Target: a density of 2.369 g/cm³, within 0.100 g/cm³. Candidates: 16 crystals that contain oxygen. Method: r2SCAN in GPAW 26.7.0, one candidate per run. Known values of the mean atomic mass for all candidates are given in the following table.

| candidate | mean atomic mass (u) |
|---|---|
| Cs5Rb6NaO12 (Pmm2) | 58.01 |
| NbCu3S2O2 (Cmm2) | 47.46 |
| FeH4Cl2O2 (C2/m) | 18.09 |
| TlClO4 (F-43m) | 50.64 |
| Si3PbO8 (Immm) | 34.95 |
| Sr2AlBiO6 (Fm-3m) | 50.72 |
| Sr3Zr2SnO9 (P4/mmm) | 47.20 |
| Ca2TiSnO6 (P4/mmm) | 34.27 |
| CaIrS2O (Cmcm) | 62.48 |
| ZrHf2TiO8 (Pmmm) | 52.01 |
| PdO (zinc blende) | 61.21 |
| KScNb2O6 (I-42m) | 36.59 |
| TiTaSn2O6 (Pmm2) | 56.22 |
| ScZn4AlO7 (P6_3/mmc) | 34.27 |
| BaTi2PbO6 (P4mm) | 53.63 |
| Hf2Al2O7 (C2/m) | 47.54 |

Earlier results show that densities of crystals that contain oxygen mostly rise with their mean atomic masses. The choice of candidates follows this.

Starting with Si3PbO8, the result is 6.223 g/cm³. The result exceeds the target. The next candidate has a lower mean atomic mass: FeH4Cl2O2 (18.09 u), which gives 2.426 g/cm³. This meets the target of 2.369 g/cm³, so the search ends with this crystal after two runs.